## Searching crystals of three elements for a given Young's modulus

Calculations with MACE-MPA-0, run in MACE, are made one candidate at a time to find which of 12 crystals of three elements reaches a Young's modulus of 127 GPa, within 4 GPa.

The table lists the volume per atom of each candidate, taken from earlier calculations.

| candidate | volume per atom (Å³) |
|---|---|
| Pd2SiGe (Pmn2_1) | 15.5 |
| Si2CO6 (C2) | 10.7 |
| ScAuSn (P6_3/mmc) | 20.9 |
| GdGaO3 (cubic perovskite) | 11.5 |
| In2Ni2Au (P3m1) | 17.5 |
| LuYS3 (R32) | 24.7 |
| AlCoCu (P3m1) | 12.2 |
| Ni5PdGe3 (Amm2) | 12.6 |
| RbRu2Ge2 (Fddd) | 22.5 |
| Fe2Co3Ag3 (Pmmm) | 13.9 |
| Ga3AsP2 (P3m1) | 21.8 |
| Mg3Hg2Se5 (I-4m2) | 28.7 |

The choice here is guided by earlier results for crystals of three elements: a larger volume per atom mostly comes with a lower Young's modulus.

Calculating Si2CO6 first gives a Young's modulus of 164 GPa.

Too high. A larger volume per atom should help, so Fe2Co3Ag3 (13.9 Å³) comes next and yields 144 GPa.

Next comes In2Ni2Au, whose volume per atom of 17.5 Å³ is closest to the linear estimate of 16.6 Å³. Its result is 102 GPa.

A linear estimate from the last two results places the target near a volume per atom of 15.4 Å³. The closest remaining candidate is Pd2SiGe (15.5 Å³), which yields 130 GPa.

This is the crystal that was sought, and no further candidates need to be checked.